Runs with r2SCAN in VASP are used to find the pressure that brings the mean nearest-neighbour distance of Sb2TeS2 (I4/mmm) to 2.84 Å, within 0.01 Å. The choice is limited to 0, 1.5, 3, 4.5 and 6 GPa, since runs are possible only there.

The search starts at 6 GPa, which gives 2.79 Å. 3 GPa comes next and gives 2.82 Å. It was chosen because the value so far is too low and pressure usually brings the atoms closer together.

Through the last two results, a straight line meets the target at about 1.0 GPa, so the next run is at 1.5 GPa. It gives 2.84 Å. That lies close enough to the target of 2.84 Å, and the search stops here.